Identifying a crystal with a specified basal-plane Drude plasma energy among crystals of space group I4/mmm

Which of 11 crystals of space group I4/mmm has a basal-plane Drude plasma energy of 5.615 eV, within 0.100 eV? Candidates are calculated one at a time with PBEsol in Quantum ESPRESSO 7.5. Values of the Fermi velocity from earlier calculations are available for the candidates and are summarised below.

```
candidate,mean Fermi velocity (×10⁵ m/s)
Pt2Ge,10.4
Ti2Pd,4.2
TaAl3,3.5
TiAl2,4.5
AlAu2,11.5
Pt2Si,10.6
CuAu2,10.5
Pt2Sn,10.5
CuRh2,3.2
NbSi2,6.7
Ta2CuRu,4.7
```

The choice was guided by earlier results for crystals of space group I4/mmm, in which a higher Fermi velocity mostly comes with a higher basal-plane Drude plasma energy.

The first candidate is Ti2Pd, with a basal-plane Drude plasma energy of 4.766 eV.

Too low a value calls for a higher Fermi velocity. The next candidate, NbSi2 with 6.7 ×10⁵ m/s, gives 5.631 eV.

The result matches the target of 5.615 eV, so this is the crystal sought. The search took two runs.